Calculations with PBEsol, run in VASP, are used to find the share of Zn replaced by Mg that gives Zn3Al2Si3N8 (Pm) a band gap of 2.064 eV within 0.020 eV. Calculations are possible at 0, 33.3, 66.7 and 100 % and at no other settings.

A first run is made at 66.7 %. It gives 2.113 eV. As the value is above the target and one run cannot show the direction, the next run is at 100 %. The result is 2.630 eV. Going the other way, to 0 %, gives 1.941 eV. A straight line through the last two runs reaches the target at about 18 %. The nearest setting available is 33.3 %, which gives 2.070 eV. This is within the tolerance, and the search ends here.